For AlP (zinc blende), the shear strain between [110] and [001] was sought at which the band gap equalled 2.222 eV to within 0.009 eV. The band gap was calculated with G0W0@PBE using VASP 6.6.1. The crystal structures had been relaxed beforehand with LDA. Runs were possible only at the following settings: 0, +1.12, +2.25 and +3.38 %.

At 0 %, the initial calculation yielded 2.276 eV. Because the opening run sat at an extreme of the range and its result exceeded the target, the search continued from the one side left open. Setting +1.12 % was tried next and yielded 2.223 eV. This met the target of 2.222 eV within the tolerance, and no further runs were made.